For MgZn3O4 (Amm2), the share of Zn replaced by Cd giving a formation energy of -1.390 eV/atom, with a tolerance of 0.020 eV/atom, was searched for. The calculations were carried out at the PBEsol level using VASP 6.6.1. Calculations can be performed only at the following settings: 0, 33.3, 66.7 and 100 %.

The search was started at 33.3 %. The result was -1.627 eV/atom. The first value lies below the target. To establish which way to proceed, a second run was carried out at 66.7 %. The result was -1.524 eV/atom.

The previous change proved too small. Proceeding in the same direction, a run at 100 % was carried out and yielded -1.402 eV/atom. The target of -1.390 eV/atom is thus met within the tolerance, and the search is ended after three runs.